Controlling the band gap of BP (zinc blende) with the shear strain between [110] and [001]: a worked exercise

Problem: at which shear strain between [110] and [001] does the band gap of BP (zinc blende) reach 1.86 eV, within 0.01 eV? We answer this with calculations using G0W0@PBE in VASP 6.6.1. The geometries used here come from an earlier relaxation with PBEsol. Only the settings 0, +1.12, +2.25 and +3.38 % are available for the calculations.

At 0 %, the calculation gives 1.92 eV. The first setting lies at the end of the range. Its value is too high. So the search continues on the one side that is left, with +2.25 %. This gives 1.79 eV. A linear estimate from the last two runs gives about +1.0 %. The nearest setting we can use is +1.12 %. There the value is 1.86 eV. The tolerance is met. The search took three runs.